**Which of the crystals of three elements has the wanted effective hole mass**

Which of 13 crystals of three elements has an effective hole mass of 2.055 mₑ, within 0.200 mₑ? The effective hole mass is calculated for one candidate at a time with PBE in the unnamed plane-wave code.

The following table gives the minimum direct gap of the candidates. The values come from earlier calculations.

```
candidate          minimum direct gap (eV)
LiAuO (Fddd)                          0.73
GaAuS3 (C2/c)                         0.49
SrPb2F6 (I4/mmm)                      4.47
La4Se3N2 (Pnnm)                       1.46
NaBiO2 (C2/m)                         1.64
LuScO3 (R-3c)                         3.08
CdPb2Cl6 (I4/mmm)                     2.44
CdPb2F6 (I4/mmm)                      4.10
MgZnSe2 (R3m)                         1.55
Sn3Se2O4 (C2)                         0.89
Mg3CdO4 (P3m1)                        1.25
Al3In2As5 (C2)                        0.81
Sc3InN4 (P-6m2)                       1.21
```

The choice is guided by a trend seen in earlier results for crystals of three elements. In these, the effective hole mass is mostly larger where the minimum direct gap is larger.

The first candidate is LiAuO. Its effective hole mass comes out as 0.351 mₑ.

Too low a result points to a crystal with a larger minimum direct gap. The choice is CdPb2Cl6, with 2.44 eV. It yields 1.990 mₑ.

The tolerance is satisfied. The search ends with this crystal.